## Selecting one of the crystals of space group P4/mmm by its shear modulus

Which of 11 crystals of space group P4/mmm has a shear modulus of 36.76 GPa, within 2.00 GPa? The shear modulus is calculated one candidate at a time with CHGNet 0.3.0 in the chgnet package.

The mean nearest-neighbour distance of each candidate is known from earlier calculations:

| candidate | mean nearest-neighbour distance (Å) |
|---|---|
| MgCdO2 | 2.27 |
| Ba2NbBiO6 | 2.28 |
| CdCuO2 | 2.27 |
| Sr2TiMnO6 | 2.10 |
| La2ScAlO6 | 2.09 |
| Ba2VNiO6 | 2.10 |
| Sr2MnSnO6 | 2.12 |
| BaSrHf2O6 | 2.25 |
| KScSn2O6 | 2.17 |
| Ba2TaFeO6 | 2.17 |
| La2ScFeO6 | 2.16 |

Earlier data on crystals of space group P4/mmm show a trend. A larger mean nearest-neighbour distance mostly comes with a lower shear modulus.

Ba2VNiO6 is calculated first. The shear modulus is 50.54 GPa. The result exceeds the target. We move to La2ScFeO6, with a larger mean nearest-neighbour distance of 2.16 Å, and get 67.17 GPa. La2ScFeO6 did not follow the expected trend. Its result moved away from the target, so the mean nearest-neighbour distance does not explain everything. The search continues. To bring the value down, a crystal with a larger mean nearest-neighbour distance is chosen. This is Ba2NbBiO6 (2.28 Å), which gives 36.20 GPa. This is the crystal sought. The search ends after three runs.